The question is which strain along [110] under uniaxial stress gives BaNi2As2 (I4/mmm) a volume per atom of 19.342 Å³, within 0.007 Å³. It was answered by calculations with PBEsol in VASP. Calculations are available only at the following settings: -2.4, -1.2, 0, +1.2 and +2.4 %.

The first run, at 0 %, gives 19.305 Å³.

The value so far is too low. Since stretching a crystal usually gives it more volume, the next setting to try is +1.2 %, which gives 19.338 Å³. This is within the tolerance of the target, so the search stops here after two runs.